Matching a wanted ionisation energy among films with (110) faces

We have 14 films with (110) faces and want one with an ionisation energy of 5.769 eV, give or take 0.090 eV. Each candidate gets its own PBEsol calculation in CP2K.

From earlier calculations, the band gap of each candidate is known. The values are as follows.

```
candidate,crystal structure,film,band gap (eV)
Y2ScInN4(110),P4mm,9.5 Å,1.1
Li3Cu2I5(110),–,"10 Å, Cu at the surface",1.3
LiAsSe2(110),C2/m,10.9 Å,0.4
CsRbCl2(110),P4/mmm,13.5 Å,4.6
CdGeAs2(110),I-42d,8.4 Å,0.5
AlGa2Sb3(110),C222_1,11.6 Å,0.5
GaN(110),zinc blende,8.0 Å,1.5
InN(110),zinc blende,7.1 Å,0.6
Ta2O5(110),Cmmm,3.7 Å,2.9
BC2N(110),P222_1,12.8 Å,0.3
InP(110),zinc blende,16.9 Å,0.9
TiSiO4(110),Imm2,14.6 Å,0.8
SiGe3(110),C2/m,"11.4 Å, H-capped",0.9
SrF2(110),fluorite,4.1 Å,6.0
```

For films with (110) faces, earlier results link the two properties: where the band gap is larger, the ionisation energy is mostly higher too. That pattern steers the search.

The first candidate is SrF2(110), and its ionisation energy comes out at 7.058 eV.

Too high. We turn to Ta2O5(110), whose band gap is smaller at 2.9 eV, and obtain 6.819 eV.

Since the value lies above the target, we choose SiGe3(110) for its smaller band gap, 0.9 eV. Its result is 4.493 eV.

Drawing a straight line through the latest two points, we expect the target at a band gap of about 2.0 eV. GaN(110), with 1.5 eV, is the nearest choice and returns 5.786 eV.

This crystal fits the target, and the search finishes after four runs.